To find which of 11 crystals that contain phosphorus has a band gap of 0.486 eV within 0.040 eV, I calculated the band gap for one candidate at a time with PBEsol+D3 in GPAW. The crystal structures were relaxed beforehand with HSE06, not with the method used for these values.

The table below gives the known mean atomic mass of each candidate.

| candidate | mean atomic mass (u) |
|---|---|
| MgPbP2 (I-42d) | 73 |
| Mg2PN3 (Cmc2_1) | 20 |
| Al3GaP4 (Amm2) | 34 |
| ZnBeGeSnP4 (I-4) | 49 |
| Al4GaAsP4 (Cm) | 38 |
| Al3InP4 (Amm2) | 40 |
| Al3Ga3Sb2As3P (Cm) | 66 |
| InB4Sb4P (I-4) | 68 |
| ZnBeGeSnP4 (Aem2) | 49 |
| ZnBeGeSnP4 (Ama2) | 49 |
| Al4InSb4P (I-4) | 74 |

Earlier results for crystals that contain phosphorus show that those with a higher mean atomic mass mostly have a smaller band gap. That is a useful guide when choosing the next candidate. Starting with Al3GaP4, the result is 1.455 eV. To bring the value down, the next candidate needs a higher mean atomic mass. That is ZnBeGeSnP4 (Aem2), with 49 u, which gives 0.464 eV. So this crystal is the one, found after two runs.